This part of the report searches 14 crystals that contain arsenic for one with a minimum optical phonon frequency of 40 cm⁻¹, within 1 cm⁻¹, and the minimum optical phonon frequency of each candidate is calculated in turn with PBE in SIESTA 5.4.2. The following table summarises the bulk modulus of each candidate as known from earlier calculations.

| candidate | structure | bulk modulus (GPa) |
|---|---|---|
| Ga3In3SbAs5 | Pm | 50 |
| AlIn2AsP2 | I-4m2 | 63 |
| Ga3InSb2As2 | Amm2 | 48 |
| Ga2AsP | P-4m2 | 70 |
| Li2TaAsO6 | R-3 | 159 |
| In2BSb2As | P3m1 | 49 |
| AlIn2As3 | I-4m2 | 54 |
| In3As2P | I-4m2 | 51 |
| Ca2AsH | P4/mmm | 43 |
| In2AsP | P-4m2 | 51 |
| AlIn2AsP2 | P3m1 | 61 |
| Al3Sb2As | P3m1 | 54 |
| NiAs2 | fluorite | 118 |
| Al3SbAs2 | P3m1 | 60 |

Earlier results for crystals that contain arsenic show that those with a higher bulk modulus mostly also have a higher minimum optical phonon frequency, and this trend was used to guide the choice of candidates.

Starting with Ga2AsP, the minimum optical phonon frequency comes out as 71 cm⁻¹. Because the last result is too high, Ca2AsH was taken next, as its bulk modulus of 43 GPa is lower, and the calculation gives 38 cm⁻¹. From a linear estimate based on the last two results, the target lies at a bulk modulus of about 45 GPa. I therefore chose Ga3InSb2As2, the nearest remaining candidate with 48 GPa, which gives 37 cm⁻¹. The value for Ga3InSb2As2 moved away from the target instead of toward it, so the bulk modulus is not the whole story, and further candidates were tried. Because the last result is too low, In3As2P was taken next, as its bulk modulus of 51 GPa is higher, and the calculation gives 50 cm⁻¹. The value is above the target, so the search moves to a candidate with a lower bulk modulus. This is In2BSb2As, whose bulk modulus is 49 GPa, and it gives 30 cm⁻¹. As this is too low, a crystal with a higher bulk modulus was needed, so Ga3In3SbAs5 (bulk modulus of 50 GPa) came next and gave 40 cm⁻¹. As this falls within the allowed deviation from 40 cm⁻¹, this crystal is the one that was sought, and the search stopped here.